To identify which of 9 crystals of space group P6_3/mmc reaches a density of 12.2 g/cm³, within 0.4 g/cm³, the candidates are calculated in turn with PET-OMat-S in UPET 0.3.1.

The table below gives the mean atomic mass, which is known beforehand for each candidate.

| candidate | mean atomic mass (u) |
|---|---|
| AlAu2 | 140.3 |
| TaMoN2 | 76.2 |
| Ti3C2 | 33.5 |
| GeO2 | 34.9 |
| Na3As | 36.0 |
| CsTiCl3 | 57.4 |
| MgTi2 | 40.0 |
| AlP | 29.0 |
| AlInSe3 | 75.7 |

Earlier results for crystals of space group P6_3/mmc indicate that a higher mean atomic mass mostly comes with a higher density, and the candidates are chosen with this in mind. A density of 5.0 g/cm³ is obtained for the first candidate, AlInSe3. Too low a value is obtained, so the search moves to a higher mean atomic mass. For AlAu2, with 140.3 u, the result is 13.7 g/cm³. This is too high, so a crystal with a lower mean atomic mass is taken next: TaMoN2, with 76.2 u. It gives 12.1 g/cm³. With this result, the search is concluded. This crystal meets the target.